# Search among crystals that contain zirconium for a chosen effective electron mass

This section describes a search among 10 crystals that contain zirconium for an effective electron mass of 0.457 mₑ, within a tolerance of 0.010 mₑ. Each candidate was calculated in turn with PBE as implemented in CP2K. The crystal structures used here had been relaxed beforehand with PBE+D3(BJ).

From earlier calculations, the minimum direct gap of each candidate is known. We list these values here.

| candidate | structure | minimum direct gap (eV) |
|---|---|---|
| ZrHf2S6 | R-3 | 1.49 |
| CaZrI2O2 | P4mm | 2.36 |
| ZrHf3Se4S4 | Pm | 0.67 |
| ZrPbI2O2 | P4mm | 2.05 |
| ZrGePb2O6 | Pmm2 | 1.97 |
| ZrHf3SeS7 | Cm | 0.71 |
| ZrTe2O8 | P-3m1 | 2.75 |
| BaZrI2O2 | P4mm | 1.85 |
| ZrHf2S6 | P-3m1 | 1.48 |
| SrZrI2O2 | P4mm | 2.13 |

The choice is guided by earlier results for crystals that contain zirconium: those with a larger minimum direct gap mostly also have a larger effective electron mass.

The search begins with ZrHf3SeS7. Its effective electron mass is 0.496 mₑ.

Too high a value calls for a smaller minimum direct gap. The next candidate is ZrHf3Se4S4, at 0.67 eV, and it gives 0.451 mₑ.

That matches the target of 0.457 mₑ, so this is the crystal sought, found after two runs.